Which of 9 crystals of space group R-3 has an elastic constant C13 of 40 GPa, within 3 GPa? To answer this, we run MACE-MPA-0+D3(BJ) calculations in MACE 0.3.16, one candidate at a time. From earlier calculations, I already know the formation energy of every candidate:

| candidate | formation energy (eV/atom) |
|---|---|
| Ba6Na2BiAsO12 | -2.365 |
| Mg6TeSeO12 | -2.281 |
| Y2AlGaO6 | -3.218 |
| ScAlO3 | -3.461 |
| Sc2AlGaO6 | -3.125 |
| NaNbO3 | -2.615 |
| LaMg2TaO6 | -3.117 |
| ScSiSe3 | -1.108 |
| La2AlGaO6 | -3.262 |

Earlier results show a trend for crystals of space group R-3. When their formation energy is higher, their elastic constant C13 is mostly lower, so I let this guide the choice. For the first candidate, La2AlGaO6, we obtain 106 GPa. With the result above the target, we turn to a higher formation energy. The candidate Ba6Na2BiAsO12 has a formation energy of -2.365 eV/atom and gives 41 GPa. That is close enough to 40 GPa, and the search ends with this crystal.